# Finding a crystal with a given minimum direct gap among crystals that contain selenium

This search runs through 10 crystals that contain selenium, one calculation at a time, until one has a minimum direct gap of 0.25 eV, within 0.03 eV. All calculations use PW91 in GPAW. These calculations start from structures that had already been relaxed, using PBE rather than the method applied here.

To guide the choice, the table below gives the mean atomic mass of each candidate, which is known in advance.

| candidate | structure | mean atomic mass (u) |
|---|---|---|
| GeSe4C | Cc | 66.8 |
| ZnCdSeS | P3m1 | 72.2 |
| AlCuSe2 | I-42d | 62.1 |
| Zn2TeSe | R3m | 84.3 |
| Au4SeS | Amm2 | 149.8 |
| Si2SnSe6 | C2 | 72.1 |
| Mg2Zn2SeS3 | Amm2 | 44.3 |
| ScInSe3 | R-3c | 79.3 |
| K6TaNbSe16 | C2 | 73.8 |
| Cd5Te3Se2 | Cm | 110.3 |

The choice of candidates is guided by what earlier results show for crystals that contain selenium: a higher mean atomic mass usually comes with a smaller minimum direct gap.

First in line is Mg2Zn2SeS3, with a result of 2.07 eV.

The result is above the target. Turning to a crystal with a higher mean atomic mass, we pick Au4SeS (149.8 u) and get 0.24 eV.

The value now falls within the accepted range around the target, so this is the crystal the search was after.